Which of 15 films that contain silver has a work function of 3.7 eV, within 0.1 eV? The work function was calculated for one candidate at a time with PBEsol in the unnamed code.

The following table lists the mean nearest-neighbour distance of each candidate, taken from earlier calculations.

| candidate | crystal structure | film | mean nearest-neighbour distance (Å) |
|---|---|---|---|
| CsAgF3(100) | I4/mcm | 12.6 Å | 2.25 |
| AgAu(101) | P4/mmm | 14.1 Å | 2.85 |
| CoCuAg(11-20) | P3m1 | 6.6 Å | 2.44 |
| AlCoAgIr(110) | – | 8 Å, Ag at the surface | 2.50 |
| Al2In3Ag2(001) | – | 7 Å, Al at the surface | 2.83 |
| NiAg4AuSn2(100) | – | 9 Å, Au at the surface | 2.77 |
| Fe2Ag3(001) | – | 10 Å, Fe at the surface | 2.72 |
| Y4InAgHg2(11-20) | R-3m | 12.9 Å | 3.08 |
| Ag8Au(100) | I4/mmm | 8.6 Å | 2.80 |
| ZrAg(001) | P4/nmm | 6.5 Å | 2.86 |
| Al5NiCu2Ag2(010) | Cm | 6.1 Å | 2.50 |
| InAgSe2(100) | P4/nmm | 5.9 Å | 2.67 |
| Ag6Au7(10-11) | R-3m | 9.3 Å | 2.75 |
| AgSnBi(11-20) | R-3m | 9.0 Å | 2.82 |
| Cu2Ag3(101) | P4/nmm | 8.4 Å | 2.61 |

Within films that contain silver, the mean nearest-neighbour distance and the work function have mostly moved in opposite directions in earlier results, those with a larger mean nearest-neighbour distance having a smaller work function. The next candidate is chosen accordingly.

1. A first calculation on Al2In3Ag2(001) yields 4.3 eV.
2. To lower the result, a candidate with a larger mean nearest-neighbour distance is needed. Y4InAgHg2(11-20), at 3.08 Å, gives 3.7 eV.

The result falls within the tolerance, so this crystal is the one that was looked for, and the search ends after two runs.